Out of 13 crystals of space group P4/mmm that contain nitrogen, which one has an elastic constant C11 of 448.8 GPa within 10.0 GPa? Candidates are calculated one at a time with MACE-MPA-0 in MACE to answer this.

The candidates and their formation energies, as obtained in earlier calculations, are as follows:

<table>
<tr><th>candidate</th><th>formation energy (eV/atom)</th></tr>
<tr><td>YInN2</td><td>-0.71</td></tr>
<tr><td>ZrNbCN</td><td>-1.14</td></tr>
<tr><td>Mn6ZnHgCN</td><td>-0.10</td></tr>
<tr><td>VWN2</td><td>-0.50</td></tr>
<tr><td>Zr2CN</td><td>-1.38</td></tr>
<tr><td>YGaN2</td><td>-0.68</td></tr>
<tr><td>Ba3CaN2O</td><td>-1.00</td></tr>
<tr><td>Hf3NbN4</td><td>-1.62</td></tr>
<tr><td>TiTaCN</td><td>-1.09</td></tr>
<tr><td>TaCrN2</td><td>-0.71</td></tr>
<tr><td>Na4OsSN2</td><td>-0.32</td></tr>
<tr><td>YAlN2</td><td>-1.03</td></tr>
<tr><td>HfNbV2N4</td><td>-1.17</td></tr>
</table>

Among crystals of space group P4/mmm that contain nitrogen, earlier results indicate that a higher formation energy usually goes with a lower elastic constant C11. That trend is used to guide the search. For the first candidate, Ba3CaN2O, the calculated elastic constant C11 is 73.8 GPa. As the result lies below the target, the search continues with Hf3NbN4, where the formation energy is lower at -1.62 eV/atom, and obtains 449.1 GPa. This crystal fits the requirement, so no further candidates need to be checked.